The task is to find the share of Zn replaced by Hg that brings the shear modulus of ZnSe (wurtzite) to 15.3 GPa, within 0.8 GPa. Each run uses r2SCAN in the unnamed plane-wave code. Runs are possible at 0, 25, 50, 75 and 100 % only.

The initial setting is 100 %, and the result is 13.3 GPa. The first result, from a setting at the end of the range, lies below the target. The remaining settings all lie on one side, and the search picks 50 % from them. This run returns 19.3 GPa. The last two runs, joined by a straight line, point to about 83 %. The search takes 75 %, the nearest available, and obtains 15.6 GPa. With this result inside the tolerance, the search concludes after three runs.

The table that follows collects the runs described above in chronological order.

\begin{tabular}{lr}
\hline
share replaced (\%) & shear modulus (GPa) \\
\hline
100 & 13.3 \\
50 & 19.3 \\
75 & 15.6 \\
\hline
\end{tabular}